Target: a change in volume per atom of −5.44 % for MgZn2O3 (Imm2), within 0.60 %. Setting varied: pressure. Each run is calculated with PBE in VASP 6.6.1. Only the settings 5, 10, 15 and 20 GPa are supported for runs.

Starting at 10 GPa, the run returns −6.68 %. Too low, but a single run cannot show which way to move. The second run, at 5 GPa, yields −3.64 %. Between 5 GPa and 10 GPa the result passes the target of −5.44 %, but both values stay outside the tolerance and no further setting is available. The best result is −6.68 %, at 10 GPa. A straight line through the two results reaches the target at about 8.0 GPa.